We want to find, among 15 crystals of space group R-3, one with a mean nearest-neighbour distance of 2.2361 Å give or take 0.0400 Å. Each candidate is calculated in turn using CP2K 2026.2 with PBE+D3.

The table below lists the mean atomic mass of each candidate, which is already known.

| candidate | mean atomic mass (u) |
|---|---|
| TeSO6 | 32 |
| AsHO3 | 25 |
| AsHS3 | 34 |
| La2AlGaO6 | 47 |
| AsTe3H | 92 |
| LiBiO3 | 53 |
| MgSbSe3 | 77 |
| MgCdC2O6 | 26 |
| In2O3 | 56 |
| AsHSe3 | 63 |
| AgBiO3 | 73 |
| ZnCdC2O6 | 30 |
| SrSbSe3 | 89 |
| Ga2InBiO6 | 56 |
| Ba2BiSbO6 | 70 |

For crystals of space group R-3, earlier calculations suggest that mean atomic mass and mean nearest-neighbour distance tend to rise together. The choice of the next candidate follows this trend.

To begin, we calculate In2O3 and obtain 2.1465 Å. Since we fell short, the next choice is AsHSe3, with a higher mean atomic mass of 63 u. Its result is 2.1955 Å. The last two results, joined by a straight line, point to a mean atomic mass near 69 u. Running Ba2BiSbO6, whose mean atomic mass of 70 u is the nearest among those left, gives 2.2285 Å. This is the crystal we were looking for, and the search ends here.